### Candidate search for a given shear modulus among crystals of space group Pnma

Among 9 crystals of space group Pnma, one with a shear modulus of 25.23 GPa ± 2.00 GPa is sought. Each candidate is calculated in turn, using SevenNet-0 in SevenNet. Previously calculated formation energies of the candidates are as follows.

| candidate | formation energy (eV/atom) |
|---|---|
| MgGeO3 | -2.0698 |
| Pd2Si | -0.6840 |
| PtSi | -0.6738 |
| In2SiO5 | -2.0307 |
| NaAgS | -0.5411 |
| LiScO2 | -2.9753 |
| Ga2SiO5 | -2.2215 |
| GaHO2 | -1.5975 |
| LiZnF3 | -2.5210 |

Among crystals of space group Pnma, a higher formation energy mostly goes with a lower shear modulus, according to earlier results. The search uses this. First candidate: In2SiO5. Its shear modulus is 42.23 GPa. Above target. GaHO2, whose formation energy is higher at -1.5975 eV/atom, gives 70.85 GPa. The value for GaHO2 departs from the target, against expectation from formation energy. Other factors matter. The search continues. A candidate with a higher formation energy should bring the value down. The next one is NaAgS, whose formation energy is -0.5411 eV/atom, and it gives 10.50 GPa. By a linear estimate from the last two results, the target lies at about -0.7989 eV/atom in formation energy. Next is Pd2Si (-0.6840 eV/atom): 25.67 GPa. This crystal satisfies the search for 25.23 GPa. Total: four runs.